ZrHfS4 (P-3m1): setting the effective electron mass by means of strain along [1-100] under uniaxial stress

At which strain along [1-100] under uniaxial stress does ZrHfS4 (P-3m1) attain an effective electron mass of 0.43 mₑ, within a tolerance of 0.01 mₑ? Calculations with PBE+D3(BJ) in VASP are used to answer this. Calculations are available only at the following settings: -4.5, -3, -1.5 and 0 %.

An initial calculation at −3 % yields 0.50 mₑ.
As the value is too high and its dependence on the setting is not yet known, the next run is made at 0 %, with the result 0.62 mₑ.
On a linear estimate from the last two runs, the target lies near −4.8 %. The closest setting available is −4.5 %, and the result there is 0.44 mₑ.
This value agrees with the target of 0.43 mₑ within the tolerance, so no further run is required.